Task: find the biaxial strain in the (0001) plane that gave WMoS4 (P-6m2) a maximum zone-centre phonon frequency without LO shift of 463.38 cm⁻¹, to within 0.50 cm⁻¹. The calculations were done with PBE+D3(BJ) in the unnamed plane-wave code. Runs could be carried out only at 0, +0.75, +1.5 and +2.25 %, so the search was restricted to these settings.

The search started with a run at 0 %, which gave 466.68 cm⁻¹.

With the first run at the end of the available range and its result too high, every remaining candidate lay on one side. We took +1.5 % next and obtained 459.76 cm⁻¹.

The linear estimate from the last two runs was about +0.72 %. The closest setting available was +0.75 %, and it gave 463.32 cm⁻¹.

With the result inside the tolerance around the target of 463.38 cm⁻¹, the search finished after three runs.